The aim is to find, among 10 crystals that contain bismuth, one with a mean nearest-neighbour distance of 2.83 Å, within 0.05 Å. Candidates are calculated one after the other with PET-OMat-S in UPET.

The following table gives the mean atomic mass of each candidate, known before the search.

```
candidate              mean atomic mass (u)
SnBi (CsCl type)                        164
TiFePbBiO6 (Imm2)                        62
BiSe (rock salt)                        144
AlFeBi2O6 (Fm-3m)                        60
CeCuBi (half-Heusler)                   138
Mn2BiSbO6 (Cm)                           54
BiSb3Te3Se3 (Cm)                        119
GaIn3Bi2Sb2 (Cm)                        134
Ag3Bi2SbS6 (P-3m1)                       88
NaBiTe2 (I4_1/amd)                      122
```

The choice of the next candidate follows a trend from earlier results for crystals that contain bismuth: where the mean atomic mass is higher, the mean nearest-neighbour distance is mostly larger as well.

The calculation for Mn2BiSbO6 comes first and yields 2.01 Å. This is too low, so the next candidate has a higher mean atomic mass: BiSb3Te3Se3, with 119 u. It gives 2.91 Å. The value is too high. The candidate TiFePbBiO6 has a lower mean atomic mass, 62 u, and its result is 1.99 Å. Since the value is below the target, the search moves to a higher mean atomic mass. Ag3Bi2SbS6, at 88 u, yields 2.80 Å. With this result inside the tolerance, the crystal is identified and the search is complete after four runs.